### Finding the strain along [010] under uniaxial stress that gives a target transverse strain for MgZnHgTe3 (Imm2)

Question: at what strain along [010] under uniaxial stress does the transverse strain of MgZnHgTe3 (Imm2) reach -0.4 %, within 0.1 %? I answered this with PET-OMAD-S calculations in UPET. Only -2, -1, +1 and +2 % can be run, and nothing in between.

First run, at +2 %: -0.6 %. The value so far is too low. Since a crystal that is stretched in one direction usually shrinks across it, the next setting to try is +1 %, which gives -0.3 %.

That is within the tolerance of the target, so the search stops here after two runs. For exactly -0.4 %, interpolation between the runs gives about +1.33 %.